### Looking through crystals of space group Pn-3m for a given formation energy

We look for a formation energy of -0.254 eV/atom, to within 0.030 eV/atom, among 11 crystals of space group Pn-3m, calculating the candidates one by one with r2SCAN in GPAW.

Each candidate comes with a known mean atomic mass, as listed below.

| candidate | mean atomic mass (u) |
|---|---|
| CuAg2Au3Sn2 | 138 |
| Zn3P2 | 52 |
| Hg3P2 | 133 |
| Cd3As2 | 97 |
| Cd3Sb2 | 116 |
| Mg3As2 | 45 |
| Ni3Cu2PdSn2 | 81 |
| Y2O3 | 45 |
| Cd3Bi2 | 151 |
| AlGa3Au2 | 105 |
| MgCd3Ge2 | 84 |

Previous results for crystals of space group Pn-3m point to a simple trend, in which those with a higher mean atomic mass mostly also have a higher formation energy. The choice of candidates follows this trend.

For the first candidate, Hg3P2, the calculation gives 0.446 eV/atom. The value is too high. AlGa3Au2 has a lower mean atomic mass, namely 105 u, so it comes next, giving -0.298 eV/atom. The straight line through the last two results meets the target at a mean atomic mass of about 107 u, so Cd3Sb2, with 116 u, comes next. It gives 0.060 eV/atom. No untried candidate has a mean atomic mass between 105 u and 116 u, which is where the results so far and the search rule place the wanted crystal. The search therefore closes here, after three runs, with AlGa3Au2's -0.298 eV/atom as the closest result.